For TiMo3N4 (P-6m2), we look for the strain along [11-20] under uniaxial stress that brings the transverse strain to −0.381 %, within 0.040 %. Each setting is calculated with PBEsol, using VASP. Only the following settings can be run: -1.6, -0.8, +0.8 and +1.6 %.

At −1.6 % the result is 0.360 %.

Current value: too high. Because a crystal that is stretched in one direction usually shrinks across it, the search moves toward −0.8 %. Result: 0.182 %.

A linear estimate through the two latest runs points to about +1.73 %. Taking the nearest setting, +1.6 %, we obtain −0.364 %.

Since this lies within the tolerance, the setting is accepted and the search ends.